Choosing the biaxial strain in the (001) plane that gives Li4NbO4 (I4/m) a wanted mean nearest-neighbour distance

The question here is at which biaxial strain in the (001) plane the mean nearest-neighbour distance of Li4NbO4 (I4/m) reaches 1.936 Å, within 0.001 Å, and we answer it with PET-OMAD-S calculations in UPET. Now, runs can be done at 0, +0.5, +1 and +1.5 %, but not at any other setting.

The first run is at 0 %, and it comes out at 1.932 Å. What we have so far is too low. Physics helps here: stretching a crystal usually moves its atoms apart. Following that, the next setting is +0.5 %, and it gives 1.936 Å. So we have hit the target of 1.936 Å within the tolerance, and it took two runs in total.